## Progress report: biaxial strain in the (100) plane and the in-plane stress of Si3GeO8 (C2/m)

The question for Si3GeO8 (C2/m) is at which biaxial strain in the (100) plane its in-plane stress reaches 17.068 GPa, within 2.000 GPa. I am answering it with PET-MAD-S 1.6 calculations in UPET. Runs are possible only at -3, -1.5, +1.5 and +3 %, so the answer has to come from these settings.

My first calculation was at -1.5 %. The result is -8.398 GPa. The value so far was too low. Since more stretching needs more tensile stress, I moved to +1.5 %, on the side this points to, and obtained 8.265 GPa. Fitting a line to the last two runs puts the target at about +3.1 %, so I went to +3 % as the nearest setting. It gives 16.126 GPa. That is close enough to the target of 17.068 GPa, and the search ends here.